This record addresses the following question: which of 11 crystals that contain silicon has a density of 2.60 g/cm³, within 0.40 g/cm³? The density is calculated for one candidate at a time with PW91 in SIESTA. The mean atomic mass, known for all candidates, is given in the table below.

| candidate | structure | mean atomic mass (u) |
|---|---|---|
| Ir2SiGe | Pmn2_1 | 121.3 |
| In2Si2O7 | C2/m | 36.2 |
| Si3N4 | I-43d | 20.0 |
| CoNiSi2 | Pmn2_1 | 43.4 |
| Si9C | I-4m2 | 26.5 |
| Ti3Co3Si2Ge | P-6 | 49.9 |
| SiO2 | P3_221 | 20.0 |
| SrSi2Pb2 | P-3m1 | 111.6 |
| CoAuSi2 | Pmn2_1 | 78.0 |
| Si7Ge5 | P3m1 | 46.6 |
| Ir4SiGe | P-6m2 | 144.9 |

The search draws on a tendency seen in earlier results for crystals that contain silicon, where those with a higher mean atomic mass mostly also have a higher density.

1. Ti3Co3Si2Ge is taken first. Its density comes out as 6.21 g/cm³.
2. To bring the result down, a crystal with a lower mean atomic mass is chosen, namely SiO2 at 20.0 u, and it yields 2.60 g/cm³.

As the result falls within the tolerance, this crystal is the one the search was for.